## Locating the pressure at which MoSnO5 (Amm2) attains a prescribed lattice parameter b

Calculations with PBEsol in the unnamed code are used to determine the pressure at which MoSnO5 (Amm2) attains a lattice parameter b of 3.75 Å, to within 0.01 Å. At our disposal are runs at the settings 0, 5, 10 and 15 GPa and at no others, and it is within this set that the answer has to be found.

At 0 GPa, the starting point, the result is 3.78 Å. It is known that pressure usually shortens the lattice parameters. With the current value too high, this fixes the side on which the search must continue, and the run with 10 GPa returned 3.73 Å. The last two runs, joined by a straight line, suggest that the target is reached at about 6.0 GPa. We therefore take 5 GPa, the nearest setting, and obtain 3.75 Å. This lies within the tolerance, and the search ends here.